## Screening crystals that contain aluminium by shear modulus

Our search covers 8 crystals that contain aluminium. The target is a shear modulus of 184 GPa with a tolerance of 3 GPa. Each step is one calculation with PBE in GPAW. For every candidate, the formation energy is already known from earlier calculations. Here they are.

```
candidate     structure  formation energy (eV/atom)
AlFe2Mo         Heusler                      −0.176
LiMgAl     half-Heusler                       0.219
Al2PN            Pmc2_1                      −0.804
ZrAlC2           P4/mmm                      −0.025
AlGa2As3          I-4m2                      −0.389
VAlC2              P3m1                       0.153
TaAl3            I4/mmm                      −0.318
ScAl3N4           Pm-3m                      −1.211
```

For crystals that contain aluminium, earlier results suggest a pattern. Where the formation energy is higher, the shear modulus is mostly lower. We let this guide the search.

First in line is ZrAlC2. The calculated shear modulus is 102 GPa. That is too low, so next we pick a crystal with a lower formation energy: Al2PN, at −0.804 eV/atom. It gives 65 GPa. This is a setback. Al2PN lands further from the target, contrary to the rule of thumb, which shows that the formation energy is not the only factor. We keep searching. We are below the target, so the next crystal should have a lower formation energy. ScAl3N4 fits, with −1.211 eV/atom, and gives 185 GPa. That is close enough to 184 GPa, and the search ends with this crystal.